**Finding the wanted isotopically pure lattice thermal conductivity at 300 K among crystals of space group P-43m**

I search 13 crystals of space group P-43m for an isotopically pure lattice thermal conductivity at 300 K of 78.68 W/(m K), within 2.00 W/(m K). Each candidate gets its own r2SCAN calculation in VASP.

The mean atomic mass is known for all candidates, as listed below.

```
candidate  mean atomic mass (u)
Cd4TeSe3                    102
In4AsP3                      78
Ga3InAs4                     78
ZnHg3S4                      99
Mg3ZnSe4                     57
Ga3InSb4                    101
LuSc3N4                      46
In4BiP3                      95
MgCd3Se4                     85
Zn3HgS4                      66
Mg3CdSe4                     63
Si4GeC3                      28
Ga3InP4                      56
```

I let earlier results for crystals of space group P-43m guide the choice. In those, the isotopically pure lattice thermal conductivity at 300 K is mostly lower where the mean atomic mass is higher. I start with In4BiP3, which gives 10.17 W/(m K). The value is too low. Next is Si4GeC3, with a lower mean atomic mass of 28 u, and it gives 78.38 W/(m K). It falls within the tolerance, so this crystal is the one, found after two runs.